The aim is to find, among 11 crystals that contain sulfur, a crystal whose entropy at 298 K is 30.11 J/(K·mol of atoms) within 0.80 J/(K·mol of atoms). We use PET-OMAD-S in UPET and calculate one candidate at a time.

From earlier calculations, the candidates have the following volumes per atom.

| candidate | structure | volume per atom (Å³) |
|---|---|---|
| NbCu3S4 | P-43m | 19.95 |
| GeSnSeS | R3m | 22.79 |
| Zn4TeS3 | P-43m | 21.26 |
| Ca2SeS | P4/mmm | 23.80 |
| Cd4Se3S | P-43m | 27.26 |
| Be2TeS | P-4m2 | 17.94 |
| TiSO | P2_13 | 12.89 |
| Li8Te3S | Pm-3m | 20.38 |
| Zn3CdS4 | Cm | 20.54 |
| Ca4TeS3 | Pm-3m | 24.75 |
| KLuS2 | R-3m | 24.07 |

The choice is guided by a trend seen in earlier results for crystals that contain sulfur: a larger volume per atom mostly means a higher entropy at 298 K. We start with Ca2SeS, which gives 31.97 J/(K·mol of atoms). This is too high, so we go to a crystal with a smaller volume per atom: GeSnSeS, whose volume per atom is 22.79 Å³. It gives 41.30 J/(K·mol of atoms). This goes against the rule of thumb, since GeSnSeS moved away from the target. The volume per atom is clearly not the only factor, and the search goes on. Since the value is too high, we move to Be2TeS, which has a smaller volume per atom (17.94 Å³). The result is 21.32 J/(K·mol of atoms). Linear estimation from the last two results points to a volume per atom of about 20.07 Å³. Next is NbCu3S4, closest at 19.95 Å³, giving 30.20 J/(K·mol of atoms). So this is the crystal that matches the target of 30.11 J/(K·mol of atoms), and the search ends.